# Finding the share of Si replaced by Ti that gives SiO2 (P3_221) the wanted band gap

This memo describes a search for the share of Si replaced by Ti at which SiO2 (P3_221) has a band gap of 5.7 eV, within 0.1 eV. Each run is a calculation with PBEsol in Quantum ESPRESSO. Runs are possible at 0, 33.3, 66.7 and 100 % and at no other setting.

The first run, at 66.7 %, gives 3.7 eV.

That is below the target, but one point does not tell which way to go. A run at 33.3 % gives 4.3 eV.

Going the same way, further than before, the run at 0 % gives 5.7 eV.

This meets the tolerance, and no further runs are needed.